Of 12 crystals that contain germanium, which reaches an elastic constant C33 of 62 GPa (tolerance 2 GPa)? Each candidate is calculated in turn with r2SCAN+D3(BJ) in VASP.

Mean nearest-neighbour distance of each candidate, from earlier calculations:

```
candidate,mean nearest-neighbour distance (Å)
GeSeS (P3m1),2.47
Si2GeC (I-42d),2.04
La2GeBr2 (R-3m),3.07
GeS2 (P4_2/nmc),2.24
GeBiTe3 (P-31m),2.67
AlGePS (P3m1),2.32
Rb2GeF6 (P-3m1),2.07
La2GeI2 (R-3m),3.17
K2GeF6 (P-3m1),2.03
MgGeAs2 (I-42d),2.47
InGeTe3 (P-31m),2.63
La2GeCl2 (R-3m),2.97
```

The choice of candidate relies on earlier results for crystals that contain germanium, in which a larger mean nearest-neighbour distance mostly came with a lower elastic constant C33.

The first candidate, InGeTe3, gives 26 GPa.

Being below the target, this result points to a crystal with a smaller mean nearest-neighbour distance. AlGePS, whose mean nearest-neighbour distance is 2.32 Å, gives 32 GPa.

Since the value is below the target, Rb2GeF6 follows, with its smaller mean nearest-neighbour distance of 2.07 Å. It gives 50 GPa.

A smaller mean nearest-neighbour distance should raise the result. Candidate K2GeF6 (2.03 Å) gives 63 GPa.

This crystal is the one sought. Search complete.